Selecting a crystal from crystals of space group Pmmm by its density

Among 11 crystals of space group Pmmm, we seek one whose density equals 6.446 g/cm³ within 0.300 g/cm³, evaluating the candidates one after another with PBEsol in the unnamed code.

The following table collects the mean atomic mass, which is known in advance for all candidates.

\begin{tabular}{lr}
\hline
candidate & mean atomic mass (u) \\
\hline
BaSrZrSnO6 & 53.09 \\
TiCu2Mo & 67.73 \\
MnFe2Co4Ni5 & 57.99 \\
MnFe2Ni5Ir4 & 102.41 \\
Ca3PbSe4 & 80.41 \\
Fe2Ni4PdPt & 81.00 \\
Hf2TaNbGe4 & 115.17 \\
Ba2SmCu3O7 & 55.97 \\
CuPd2Sn & 98.77 \\
HfTaSi2 & 103.90 \\
Ta3AgPtW3 & 174.66 \\
\hline
\end{tabular}

Among crystals of space group Pmmm, a higher mean atomic mass has mostly gone with a higher density in earlier results, which helped direct the search.

The search starts with CuPd2Sn, for which the density is 10.860 g/cm³.

The result is above the target, so Ba2SmCu3O7, with a lower mean atomic mass of 55.97 u, is calculated next and gives 7.110 g/cm³.

Since the result lies above the target, we turn to a crystal with a lower mean atomic mass, namely BaSrZrSnO6 (53.09 u), which yields 6.296 g/cm³.

That places it within the tolerance, and the search concludes after three runs.